Finding the pressure that gives Ge8Te3Se2S3 (C2/m) a chosen lattice parameter a

The goal is a lattice parameter a of 25.807 Å for Ge8Te3Se2S3 (C2/m), with a tolerance of 0.060 Å. We vary the pressure and calculate each case with r2SCAN in VASP 6.6.1. Only a fixed set of settings can be run: 0, 1.5, 3, 4.5 and 6 GPa.

The search begins at 0 GPa, and this run gives 26.826 Å. Here the result is too high. Since pressure usually shortens the lattice parameters, we can tell where to look rather than guess. The next run uses 3 GPa, and it yields 26.007 Å. That step brought us closer but did not reach the target. We go on to 6 GPa and obtain 25.692 Å. From the last two points, a straight line predicts the target at roughly 4.9 GPa. At 4.5 GPa, the nearest available setting, we get 25.840 Å. We are now within the tolerance, and the search is complete.